**Finding the pressure that gives MoSi2 (I4/mmm) the wanted density**

I am looking for the pressure at which the density of MoSi2 (I4/mmm) comes to 6.34 g/cm³ (within 0.02 g/cm³), using r2SCAN in the unnamed plane-wave code. My runs are restricted to -1, 0, 1.5, 5 and 10 GPa.

At 0 GPa I get 6.30 g/cm³. The value so far was too low. Since pressure raises the density, I moved to 1.5 GPa, on the side this points to, and obtained 6.35 g/cm³.

This result lies within the tolerance, and I ended the search at this point. Interpolated between my runs, a value of exactly 6.34 g/cm³ corresponds to roughly 1.20 GPa.